At which biaxial strain in the (001) plane does the volume per atom of SrTiO3 (cubic perovskite) reach 11.951 Å³, within 0.030 Å³? We answer this with PET-OMAD-S calculations in UPET. We can run the calculation only at 0, +1, +2 and +3 %.

We begin at +2 % and obtain 12.111 Å³. So far the value is too high. Given that stretching a crystal usually gives it more volume, the search turns to 0 %, where the calculation yields 11.771 Å³.

From a linear estimate through the last two points, the target lies at about +1.1 %. At +1 %, the closest available setting, the calculation gives 11.939 Å³. This lies within the tolerance, and the search ends after three runs.